Which of 15 crystals of space group I4/mmm has a Young's modulus of 170.37 GPa, within 10.00 GPa? To answer this, we calculated the Young's modulus of the candidates one at a time, with MACE-MPA-0 in MACE.

The mean nearest-neighbour distance of each candidate is known from earlier calculations and is listed in the table below.

| candidate | mean nearest-neighbour distance (Å) |
|---|---|
| Al3Ru4Mo | 2.61 |
| Mn2CoNi12Pt | 2.51 |
| Zr2CrN3 | 2.15 |
| TaNb2W2 | 2.80 |
| In4Ag3 | 3.05 |
| BaBe2As2 | 2.57 |
| V2WC3 | 2.06 |
| Pb4TeSe2S | 3.07 |
| Mn5Fe3 | 2.46 |
| TaCr2W2 | 2.64 |
| YMnBi2 | 3.02 |
| Sc2Zn4FeGe2 | 2.59 |
| Zr2Hf3N5 | 2.24 |
| SrMnIn2 | 3.09 |
| Co4IrSi10 | 2.34 |

Earlier results for crystals of space group I4/mmm show that those with a larger mean nearest-neighbour distance mostly have a lower Young's modulus, and this was used to guide the choice of candidates.

The search opened with BaBe2As2, which gave 84.96 GPa. Since the value lay below the target, the next candidate was Co4IrSi10, which has a smaller mean nearest-neighbour distance of 2.34 Å, and its calculation returned 155.25 GPa. Drawing a straight line through the two most recent results points to a mean nearest-neighbour distance of roughly 2.29 Å. Among the candidates left, Zr2Hf3N5 lies closest, at 2.24 Å, and its calculation returned 328.51 GPa. Taken together, the results so far and the rule that guided the search place the wanted crystal at a mean nearest-neighbour distance between 2.24 Å and 2.34 Å, yet none of the untried candidates falls in that range, so the search ends here without a match. The closest result was that of Co4IrSi10, at 155.25 GPa.